Locating the biaxial strain in the (0001) plane at which Na2LiF3 (P-3m1) attains a given band gap

Using Quantum ESPRESSO with r2SCAN, we determine the biaxial strain in the (0001) plane at which the band gap of Na2LiF3 (P-3m1) comes to 7.36 eV, allowing a tolerance of 0.02 eV. All structures used here were relaxed beforehand with PBE. Runs are limited to -2, -1, 0, +1 and +2 %, and no intermediate settings are available.

At 0 %, the starting point, the result is 7.47 eV. As the result is too high and the direction of change is not yet known, a second calculation follows at +2 %. It yields 7.28 eV. The last two results define a straight line that meets the target at about +1.2 %. At +1 %, the nearest setting available, the value is 7.37 eV. This agrees with the target of 7.36 eV within the tolerance, and the search ends after three runs.